The question here is at which pressure the lattice parameter b of Al2Ga6Te3Se3S2 (Pm) reaches 3.73 Å, within 0.01 Å, and we answer it with PBE+D3(BJ) calculations in GPAW. We're limited here, because the only settings available for a run are 0, 1.5, 3, 4.5 and 6 GPa.

Beginning at 3 GPa, the result is 3.79 Å. The value so far is too high, and since pressure usually shortens the lattice parameters, the next setting to try is 6 GPa, which gives 3.73 Å. That is close enough, and with two runs made the search is finished.